Here we look for an isotropic strain that brings the shortest interatomic distance of WC (P-6m2) to 2.210 Å. The tolerance is 0.009 Å. The runs use PBEsol in the unnamed plane-wave code. The calculations can be done at -5.57, -2.92, 0, +1.07, +2.21 and +3.26 %. No other settings are available.

At +3.26 %, the first run gives 2.262 Å. The last value was too high. Since stretching the lattice lengthens the bonds, the right move is toward +2.21 %. The result there is 2.239 Å.

From the last two runs, a linear estimate puts the target at about +0.9 %. We take +1.07 %, the closest available. It gives 2.214 Å. This is close enough to the target of 2.210 Å, and we stop after three runs.